**Finding the share of Ga replaced by In that gives AlGa4Sb5 (Cm) the wanted volume per atom**

We looked for the share of Ga replaced by In at which the volume per atom of AlGa4Sb5 (Cm) comes to 33.51 Å³, give or take 0.20 Å³. All runs were done with PET-OMAD-S in UPET. We only have calculations at 0, 37.5, 62.5, 75 and 100 %, so those are the settings to choose from.

At 62.5 %, the first result is 31.60 Å³. Too low so far. To see which way the value moves, we add a run at 0 %, which gives 28.64 Å³. Wrong direction. A run on the other side, at 75 %, comes out at 32.19 Å³. Right direction, too small a step. A run further along, at 100 %, comes out at 33.46 Å³. It is within the tolerance, so the search is done after four runs.